# Locating a wanted minimum direct gap among crystals that contain nitrogen

We look for the crystal among 14 crystals that contain nitrogen whose minimum direct gap is 3.638 eV, within 0.100 eV, and calculate the minimum direct gap of one candidate at a time with r2SCAN in the unnamed plane-wave code. Earlier calculations give the mean nearest-neighbour distance of each candidate, as the table below lists.

| candidate | structure | mean nearest-neighbour distance (Å) |
|---|---|---|
| ScGaN2 | P-4m2 | 2.01 |
| ScAlGa4N6 | Cm | 1.94 |
| AlGa2In3N6 | Cm | 1.99 |
| Y4AlGaN6 | Cm | 2.06 |
| B6PN5 | Cm | 1.60 |
| AlIn4BN6 | P3m1 | 1.94 |
| La2Si3N4O3 | P-42_1m | 1.81 |
| ScAl2N3 | P3m1 | 1.92 |
| ZnAlNO | Pca2_1 | 1.87 |
| Al2InN3 | P6_3mc | 1.92 |
| NbN | I4_1md | 2.22 |
| YSc3InN5 | Imm2 | 2.27 |
| Sc4AlN5 | I4/mmm | 2.14 |
| Y2CN2O2 | P-3m1 | 1.80 |

Earlier results indicate that, within crystals that contain nitrogen, the minimum direct gap is mostly smaller where the mean nearest-neighbour distance is larger. This trend guides the selection.

We begin with ScAlGa4N6 and obtain 2.838 eV.

The value lies below the target, and Y2CN2O2, with a smaller mean nearest-neighbour distance of 1.80 Å, comes next. The calculation yields 4.383 eV.

A linear estimate calls for a mean nearest-neighbour distance of about 1.87 Å. The nearest candidate still untried is ZnAlNO, at 1.87 Å, and its result is 2.744 eV.

A straight line through the last two results puts the target at a mean nearest-neighbour distance of about 1.83 Å. Of the candidates left, La2Si3N4O3 comes nearest with 1.81 Å, and it gives 3.631 eV.

With this result, the search has found the crystal it looks for.